## Finding the thickness of a film with (311) faces that gives Nb (bcc) a chosen work function

The question here is which thickness of a film with (311) faces sets the work function of Nb (bcc) to 3.992 eV, within 0.010 eV, and we answer it with PBEsol calculations in Quantum ESPRESSO. The available settings are 4, 4.5, 5 and 5.5 Å, and no others.

We start at 5.5 Å and obtain 3.713 eV. A first result below the target at the outermost setting leaves only one direction open. The search therefore turns to 4.5 Å and finds 3.788 eV. Continuing in the same direction, we calculate at 4 Å and get 3.991 eV. This is close enough to the target of 3.992 eV, which ends the search after three runs.